The search concerns which of 11 crystals of four elements has a Debye temperature of 289.74 K to within 20.00 K. Candidates are evaluated one by one using PET-OMat-S in UPET. Earlier calculations provide the mean nearest-neighbour distance of every candidate, and these values are collected below.

```
candidate    structure  mean nearest-neighbour distance (Å)
TaAlCoIr          P4mm                                2.569
Al3GaB2N6         P31m                                1.715
BaZrAl2O6       P4/mmm                                2.017
TiNb3Al2Cu6      P-3m1                                2.630
Al6NiRh2Ru3       Cmmm                                2.568
TaNbMoP3          P3m1                                2.508
CsRbICl           P4mm                                3.448
ZnCd2Hg3Te6       P3m1                                2.826
Na12Zn2SeS7       P3m1                                2.630
LiSnTeSe           R3m                                2.870
Fe3Co3Pb2C2      P-4m2                                2.110
```

Candidates are selected on the basis that, for crystals of four elements, earlier results mostly link a larger mean nearest-neighbour distance with a lower Debye temperature.

1. A value of 211.90 K is obtained for LiSnTeSe, the first candidate.
2. The result lies below the target, and the next candidate is therefore TiNb3Al2Cu6, whose mean nearest-neighbour distance is smaller at 2.630 Å. A value of 291.85 K is obtained.

With this value, the target of 289.74 K is reached, and this crystal was taken as the answer after two runs.